Finding the pressure at which Cr (bcc) attains a target volume per atom

This section determines the pressure at which Cr (bcc) has a volume per atom of 11.25 Å³, to within 0.06 Å³, using PBE calculations in the unnamed plane-wave code. I could run the calculations only at the following settings: -1, 0, 3, 7, 75 and 100 GPa.

I began at 3 GPa, which gave 11.42 Å³.

The last result was too high, and because pressure lowers the volume per atom, the following run used 75 GPa. It returned 9.51 Å³.

According to a linear estimate, the target lies at about 9.4 GPa. The run at 7 GPa, as close to this as the settings allow, gave 11.26 Å³.

Since this value lies within the tolerance, no further runs were needed, and the search took three runs in total.